Among 14 crystals that contain aluminium, we look for a minimum direct gap of 0.79 eV, within 0.10 eV. Calculations with RPBE in GPAW handle one candidate at a time. A separate method, PBEsol, was used to relax the structures first.

The following table lists the known mean atomic mass of each candidate:

| candidate | mean atomic mass (u) |
|---|---|
| GaAlP2 (R3m) | 39.7 |
| Zn2AlGa3O8 (R-3m) | 35.4 |
| Al3BiAs2 (I-4m2) | 73.3 |
| AlInAs2 (R3m) | 72.9 |
| LaAl2BiO6 (P-3m1) | 49.8 |
| AlCuO2 (R-3m) | 30.6 |
| La2ScAlO6 (Fm-3m) | 44.6 |
| VAlO4 (I4_1/a) | 23.7 |
| AlIn2As3 (P3m1) | 80.2 |
| AlGaIn2S6 (Cm) | 51.9 |
| YAlN2 (C2) | 36.0 |
| Al2GaInAs3P (Pm) | 61.8 |
| ScAlInN3 (P2_1) | 38.1 |
| Al2GaB2N5 (Cm) | 21.5 |

For crystals that contain aluminium, the mean atomic mass and the minimum direct gap tend to move in opposite directions. Earlier results show that a higher mean atomic mass mostly means a smaller minimum direct gap. The search follows that hint. We start with AlIn2As3. The calculation gives 0.37 eV. This is below the target. A candidate with a lower mean atomic mass should help, and Al3BiAs2 has one, at 73.3 u. Its result is 0.73 eV. That result is close enough to the target of 0.79 eV. The search ends with this crystal.